I have 13 crystals of three elements to choose from, and I want one with a formation energy of -0.6346 eV/atom within 0.1000 eV/atom. I compute the formation energy for one candidate at a time, with LDA in SIESTA 5.4.2. For each candidate, the mean nearest-neighbour distance from earlier calculations is listed below.

| candidate | structure | mean nearest-neighbour distance (Å) |
|---|---|---|
| Ta3NbO8 | P2/m | 1.992 |
| CaSnO3 | cubic perovskite | 2.169 |
| WSiGe | I4mm | 2.618 |
| NbRuN2 | P3m1 | 1.963 |
| VSbTe4 | P-6m2 | 2.872 |
| W2Se3S | C2/m | 2.461 |
| TiGeO4 | P-4m2 | 1.858 |
| InCuTe2 | I-42d | 2.613 |
| TaSnSe4 | P-6m2 | 2.670 |
| InNiSn2 | P-6m2 | 2.641 |
| InAlSb2 | Pmc2_1 | 2.687 |
| Ni2TeSe | P4mm | 2.387 |
| LiCd2Ag3 | P-3m1 | 2.743 |

For crystals of three elements, the formation energy is mostly higher where the mean nearest-neighbour distance is larger, according to earlier results. This guided my choice. I started with InAlSb2. Its formation energy comes out as -0.1168 eV/atom. Above target, so the next candidate is W2Se3S, with a smaller mean nearest-neighbour distance of 2.461 Å. It gives -0.6658 eV/atom. This is the crystal I was looking for, so the search ends after two runs.